# Matching a wanted minimum direct gap within crystals that contain selenium

Among 13 crystals that contain selenium, we look for one whose minimum direct gap equals 1.060 eV, within 0.060 eV, calculating one candidate after another with LDA in CP2K.

For each candidate, earlier calculations supply the volume per atom, shown in the table that follows.

| candidate | volume per atom (Å³) |
|---|---|
| Y2TeSe2 (I-4m2) | 31.9 |
| Sb4Se3S3 (Pmn2_1) | 24.7 |
| Mg2Zn2SeS3 (P3m1) | 21.3 |
| SbAsTeSe2 (R3m) | 25.2 |
| Zn3HgSeS3 (P3m1) | 20.9 |
| Zr3TiSe2O6 (Pm) | 14.3 |
| GaInSeS (P6_3mc) | 24.4 |
| Bi2Te2Se (R3m) | 31.0 |
| Cd4TeSe3 (Pmm2) | 28.9 |
| In2SeS (P-3m1) | 26.8 |
| Ga2SeS (P3m1) | 22.1 |
| InSe (P-6m2) | 28.2 |
| Na2MgSe2 (Ibam) | 24.5 |

For crystals that contain selenium, earlier results indicate that the volume per atom and the minimum direct gap mostly move in opposite directions. The search therefore picks candidates by their volume per atom.

The search begins with GaInSeS. Its minimum direct gap comes out at 0.735 eV. Since the value is too low, the next choice is Mg2Zn2SeS3, with a smaller volume per atom of 21.3 Å³. The calculation returns 1.648 eV. The result lies above the target. We move to a larger volume per atom and take Ga2SeS (22.1 Å³), which yields 1.057 eV. This crystal is the one the search looks for, so the search ends here.